### Reaching a target lattice parameter a in SiO2 (rutile) by varying the share of Si replaced by Ti

To find the share of Si replaced by Ti at which SiO2 (rutile) has a lattice parameter a of 4.23 Å, within 0.02 Å, a series of SevenNet-0 calculations was run in SevenNet. Runs can be performed at 0, 25, 50, 75 and 100 %, and at no settings in between.

Starting from 25 %, the first result is 4.33 Å.

The first value lies above the target, but with only one point the direction is unclear. A second run at 0 % gives 4.23 Å. The result lies within the tolerance, and the search is complete after two runs.